## Lattice parameter b across crystals of space group P2 that contain silicon: progress toward a match

Using PBEsol in Quantum ESPRESSO, we searched among 11 crystals of space group P2 that contain silicon for one whose lattice parameter b is 7.921 Å, allowing a deviation of 0.060 Å, and calculated the candidates one by one.

The mean atomic mass of every candidate is already known and is listed in the table below.

| candidate | mean atomic mass (u) |
|---|---|
| TiTaVSi6 | 49.8 |
| ZrTaNbSi6 | 59.3 |
| ZrTiNb4Si12 | 47.1 |
| Si3GeO8 | 23.7 |
| WMoSi4 | 65.4 |
| ZrTaMoSi6 | 59.6 |
| ZrTiTaSi6 | 54.3 |
| SiGeSnO6 | 35.0 |
| HfTiWSi6 | 64.3 |
| ZrTiWSi6 | 54.6 |
| SnSiO4 | 35.1 |

The selection was guided by the trend seen earlier for crystals of space group P2 that contain silicon, in which a higher mean atomic mass mostly comes with a larger lattice parameter b. We began with ZrTiWSi6 and obtained a lattice parameter b of 6.572 Å. With the value below the target, we moved to WMoSi4, whose mean atomic mass of 65.4 u is higher, and found 7.923 Å. The search therefore stopped with this crystal as the one being looked for.